# Screening crystals that contain oxygen for a target band gap

The question is which of 13 crystals that contain oxygen reaches a band gap of 4.0 eV within 0.2 eV. Calculations with HSE06 in VASP 6.6.1 address one candidate at a time. The calculations use structures relaxed earlier with PBEsol.

For each candidate the mean atomic mass is known in advance:

| candidate | structure | mean atomic mass (u) |
|---|---|---|
| TiGeO4 | P6_3mc | 30.7 |
| RbYTiO4 | I4mm | 40.9 |
| Si2GeSnO8 | C2 | 31.3 |
| CdP2O6 | P-31m | 30.0 |
| TlAgGe2O6 | R-3 | 55.4 |
| Y2VAlO7 | Cm | 33.4 |
| Zn3CdSe4O12 | P-1 | 40.8 |
| KNa2AsO4 | I-42m | 28.0 |
| SrZrAl2O6 | P4/mmm | 32.9 |
| Sr2NbRuO6 | P4/mbm | 46.5 |
| SrAl2SnO6 | R32 | 35.6 |
| Mg3ZnSn2O8 | R-3m | 36.0 |
| ZrNbNO3 | P2_1 | 41.0 |

For crystals that contain oxygen, earlier results indicate that band gaps mostly fall as mean atomic masses rise. Candidates are chosen accordingly. The first candidate is TiGeO4, with a band gap of 6.2 eV. Too high. Next is Zn3CdSe4O12, with the higher mean atomic mass of 40.8 u, giving 5.0 eV. A straight line through the last two results puts the target at a mean atomic mass of about 49.2 u. Nearest among those left: Sr2NbRuO6 (46.5 u), giving 0.0 eV. By a linear estimate from the last two results, the target lies at about 41.9 u in mean atomic mass. Next is ZrNbNO3 (41.0 u): 3.7 eV. From a straight line through the last two points, the target corresponds to a mean atomic mass of about 40.6 u. RbYTiO4, at 40.9 u, comes nearest among those left and yields 4.1 eV. RbYTiO4 meets the target of 4.0 eV with 4.1 eV, after five runs.